Among 14 crystals of space group I4mm, one with a formation energy of -2.668 eV/atom, to within 0.100 eV/atom, is sought. Each candidate is calculated in turn with PBEsol in Quantum ESPRESSO. The following values of mean nearest-neighbour distance come from earlier calculations on the candidates.

```
candidate      mean nearest-neighbour distance (Å)
BaSrRuO4                                     2.153
TaNbO5                                       1.904
NiCu4Ag2                                     2.504
Pd3W2MoSi3                                   2.620
Hf2TiSnPb4O12                                2.076
VAlMo                                        2.611
Sr3HfGeO7                                    2.093
ZrSnPb2O6                                    2.141
TiTaMo                                       2.710
CoCu3Ag                                      2.510
Ru8Ge2BP                                     2.279
W3MoO12                                      1.816
YZnAu                                        2.880
YSc2In2N5                                    2.255
```

Among crystals of space group I4mm, a larger mean nearest-neighbour distance has mostly gone with a higher formation energy in earlier results. The search uses this to pick the next candidate.

A first calculation for Hf2TiSnPb4O12 yields -2.258 eV/atom.

The target lies below this value, so TaNbO5, at a smaller mean nearest-neighbour distance of 1.904 Å, is calculated next: -2.662 eV/atom.

This crystal satisfies the target, and no further candidates are needed.